The aim is to find the number of layers at which CuCl2 (C2/m) has an electron affinity of 6.501 eV, to within 0.003 eV. The runs use PBE+D3(BJ) in VASP 6.6.1. The settings available for the runs are 1, 2, 3 and 4 layers, and no others.

The first run, at 1 layer, gives 6.379 eV. The value from the first run, made at the extreme setting, is too low. With only one direction left, we take 2 layers next. The result is 6.460 eV. We keep going in the same direction, to 3 layers, since the last step did not go far enough. The result is 6.494 eV. This moved in the right direction, though not far enough. The next run is further on, at 4 layers, and gives 6.502 eV. With 6.502 eV at 4 layers, the target is met. In total we needed four runs.